To find the pressure at which the Fermi velocity of Hg3Sb (Pmmm) comes to 9.567 ×10⁵ m/s within 0.020 ×10⁵ m/s, we ran PBEsol calculations in Quantum ESPRESSO 7.5. Runs were only possible at 0, 2, 4 and 8 GPa.

The search began at 0 GPa. The result was 9.193 ×10⁵ m/s. After the first run at the end of the range gave too low a value, the only settings left were on one side of it. We ran 4 GPa next. The result was 9.411 ×10⁵ m/s. From a linear estimate through the last two runs, the target lay at about 6.9 GPa. We ran the nearest available setting, 8 GPa, and got 9.578 ×10⁵ m/s. The value was within the tolerance, so we stopped after three runs.

The following table lists the runs in the order in which they were done.

```
pressure (GPa)	mean Fermi velocity (×10⁵ m/s)
0	9.193
4	9.411
8	9.578
```